Calculations with PBE+D3(BJ) in GPAW are used to find the biaxial strain in its plane at which ZnCl2 (single layer) has a band gap of 4.585 eV, within 0.010 eV. The geometries used here were obtained from an earlier relaxation with PBE. Only the settings -2, -1, 0, +1 and +2 % are available for runs.

At -2 %, a value of 4.765 eV is obtained in the first run. The first run was made at one end of the available settings, and its value was too high. Only settings on one side remain, so 0 % was run next. It gave 4.651 eV. The last two runs, joined by a straight line, point to about +1.2 %. The nearest setting that can be used is +1 %, where 4.582 eV is found. This is within the tolerance, and the search ends after three runs.